# Selecting among crystals of space group P-4m2 by effective hole mass

Goal: an effective hole mass of 0.141 mₑ, within 0.020 mₑ, among 10 crystals of space group P-4m2. Candidates are run singly with r2SCAN in GPAW.

The band gap of each candidate is known from earlier calculations and is listed below.

<table>
<tr><th>candidate</th><th>band gap (eV)</th></tr>
<tr><td>HfSnO4</td><td>2.6</td></tr>
<tr><td>GaAlP2</td><td>1.9</td></tr>
<tr><td>SiGeSn2</td><td>0.3</td></tr>
<tr><td>AlGaIn2Sb2As2</td><td>0.4</td></tr>
<tr><td>HfSnC2</td><td>1.0</td></tr>
<tr><td>Zr3HfS8</td><td>1.2</td></tr>
<tr><td>CdPbSe2</td><td>1.1</td></tr>
<tr><td>Al2SbAs</td><td>1.1</td></tr>
<tr><td>GaAlSb2</td><td>0.8</td></tr>
<tr><td>MgZn3Se4</td><td>2.2</td></tr>
</table>

Earlier results for crystals of space group P-4m2 mostly pair a larger band gap with a larger effective hole mass. The next candidate is chosen on that basis. Starting with AlGaIn2Sb2As2, the calculated effective hole mass is 0.083 mₑ. The result is below target. Next is GaAlSb2, with a larger band gap of 0.8 eV, giving 0.136 mₑ. That meets the target within the tolerance. This crystal is the one sought, and the search ends here.